# The change in volume per atom of Ba2TaBiO6 (R-3) as a function of pressure: search for the target value

For Ba2TaBiO6 (R-3), the pressure giving a change in volume per atom of -2.0 % within 0.3 % is located with PBEsol calculations in VASP 6.6.1. Runs are restricted to 3, 6, 9 and 12 GPa, and no other settings can be used.

A first run is made at 9 GPa, giving -5.8 %.

Too low. A second run at 6 GPa is needed to establish the direction and gives -4.0 %.

A straight line through the last two runs reaches the target at about 2.7 GPa. The nearest available setting is 3 GPa, which gives -2.1 %.

With this, -2.0 % is matched within the tolerance after three runs, and the search is closed.